Finding the biaxial strain in the (001) plane that gives BaTiO3 (P4mm) a chosen volume per atom

The task: find the biaxial strain in the (001) plane at which the volume per atom of BaTiO3 (P4mm) comes to 12.859 Å³, within 0.008 Å³. The runs use PBEsol in VASP 6.6.1. For this search, the available settings are -1, -0.5, 0, +0.5 and +1 %. Values in between cannot be calculated.

The first run, at 0 %, gives 12.812 Å³.

We know that stretching a crystal usually gives it more volume. The current value is too low. This points to +0.5 % as the next setting. The result is 12.858 Å³. The search ends at +0.5 %. Its value of 12.858 Å³ lies within the tolerance. Total: two runs.